The question is which of 14 crystals that contain tungsten reaches a mean nearest-neighbour distance of 2.52 Å, within 0.01 Å. Each candidate is calculated in turn, with rev-vdW-DF2 in VASP. Known mean atomic mass of the candidates:

| candidate | mean atomic mass (u) |
|---|---|
| TaWMo2S8 (Imm2) | 67.8 |
| Re3WTe7S (Pm) | 139.0 |
| WSnS4 (Pmn2_1) | 71.8 |
| W4Se5S3 (P3m1) | 102.2 |
| WMo3S8 (Pm) | 60.7 |
| VWSe4 (P-6m2) | 91.8 |
| PtWSnS6 (P3m1) | 76.7 |
| WSnS4 (P2/m) | 71.8 |
| WAsBr (Pm) | 112.9 |
| WTeS (Cm) | 114.5 |
| NbWS4 (Cm) | 67.5 |
| WSnTe4 (P-6m2) | 135.5 |
| GaIn7WSe7 (P3m1) | 100.6 |
| VWMo2S8 (Pmm2) | 56.9 |

For crystals that contain tungsten, earlier results link mean atomic mass and mean nearest-neighbour distance. A higher mean atomic mass mostly comes with a larger mean nearest-neighbour distance. The choice below follows this. The search starts with WSnTe4. Result: 2.92 Å. This is too high. The next choice is VWMo2S8, whose mean atomic mass is lower, at 56.9 u. It gives 2.39 Å. A linear estimate places the target near a mean atomic mass of 76.2 u. The next candidate is PtWSnS6 (76.7 u), the closest of those remaining, with a result of 2.47 Å. A straight line through the last two results puts the target at a mean atomic mass of about 89.1 u. Of the candidates left, VWSe4 comes nearest with 91.8 u, and it gives 2.52 Å. The result is within the tolerance. This crystal is the answer. The search took four runs.